Calculations with r2SCAN, run in GPAW, are used to find the pressure that brings the change in volume per atom of FeSi (P2_13) to -3.78 %, allowing 0.30 % either way. Only certain settings are open to the calculations here, namely 4, 8, 12 and 16 GPa.

The opening run is made at 12 GPa and returns -4.42 %. The result lies below the target. To learn which way to move, we need a second point, so the next run is at 4 GPa. It comes out at -1.60 %.

The runs at 4 GPa and 12 GPa fall either side of the target, so 8 GPa, lying between them, comes next. The result is -3.06 %. No setting meets the target of -3.78 %. It lies between the values for the adjacent settings 8 GPa and 12 GPa, and both fall outside the tolerance. 12 GPa comes closest, with -4.42 %. A simple linear interpolation puts the crossing point at around 10.1 GPa.

The table below lists every calculation described above, in the order in which it was carried out.

| pressure (GPa) | change in volume (%) |
|---|---|
| 12 | -4.42 |
| 4 | -1.60 |
| 8 | -3.06 |